Tuning the mean nearest-neighbour distance of MnCoP (P-62m) through the share of P replaced by As

The target is a mean nearest-neighbour distance of 2.327 Å for MnCoP (P-62m). A deviation of up to 0.007 Å is acceptable. We change the share of P replaced by As and calculate with MACE-MPA-0 in MACE 0.3.16. Only the following settings can be chosen for a run: 0, 33.3, 66.7 and 100 %.

We begin at 33.3 %. The first run gives 2.303 Å. The target is higher than this. With only one run, the direction is unknown. So we also calculate at 100 %, which yields 2.403 Å. One result is above the target and one is below. They come from 33.3 % and 100 %. So we run at 66.7 %, between them, and obtain 2.330 Å. That is what we wanted. The target of 2.327 Å is reached within the tolerance, and the search ends after three runs.

Every run we made so far appears in the table below. The runs are listed from first to last.

\begin{tabular}{lr}
\hline
share replaced (\%) & mean nearest-neighbour distance (Å) \\
\hline
33.3 & 2.303 \\
100 & 2.403 \\
66.7 & 2.330 \\
\hline
\end{tabular}